A search was made for the share of Ag replaced by Na at which the reflectance at 589 nm of AlAg2BS4 (I-4) equals 14.47 % to within 0.30 %, using PBEsol (shifted to the HSE06 gap) as implemented in VASP 6.6.1. Calculations are available only at 0, 25, 50, 75 and 100 %, so the search is confined to these settings.

The search begins at 25 %, where the value is 18.53 %. Since the value exceeds the target and one run gives no indication of direction, the next calculation is placed at 50 %, yielding 16.97 %. The straight line connecting the two latest results crosses the target at about 90 %, and the nearest available choice, 100 %, gives 14.29 %. This is close enough to the target of 14.47 %, and the search ended after three runs.